Among 9 crystals of four elements, one is sought whose band gap equals 3.736 eV, to within 0.200 eV. Candidates are calculated one after another with HSE06@PBE, using GPAW 26.7.0. Structural relaxation preceded these calculations and was performed with LDA. The mean atomic mass of each candidate is already known and is listed in the following table.

```
candidate          mean atomic mass (u)
Zn4CdTe3Se2 (Cm)                   91.5
Na4SeSO8 (F222)                    23.6
Zn4Si3GeSb8 (P-4)                  87.0
Y3Al2In3N8 (Cm)                    48.6
GaIn7As2P6 (Pm)                    75.6
Zr2SiGeO8 (C2/m)                   34.3
Ba2TaBiO6 (Fm-3m)                  76.1
MgZn2CdO4 (Pmm2)                   41.4
Ca4Hf3SnO12 (P-1)                  50.3
```

The choice of candidates rests on earlier findings for crystals of four elements, according to which their mean atomic masses and band gaps mostly vary in opposite directions.

The first candidate is Na4SeSO8, and its band gap comes out at 6.027 eV.

Since the value exceeds the target, the search turns to a crystal with a higher mean atomic mass, namely Ca4Hf3SnO12 (50.3 u). The result is 6.287 eV.

The result for Ca4Hf3SnO12 moved away from the target, contrary to the rule of thumb, which shows that the mean atomic mass does not determine the outcome alone. The search continues nonetheless. Since the value exceeds the target, the search turns to a crystal with a higher mean atomic mass, namely Ba2TaBiO6 (76.1 u). The result is 3.746 eV.

With this value the search is complete, as this crystal meets the requirement.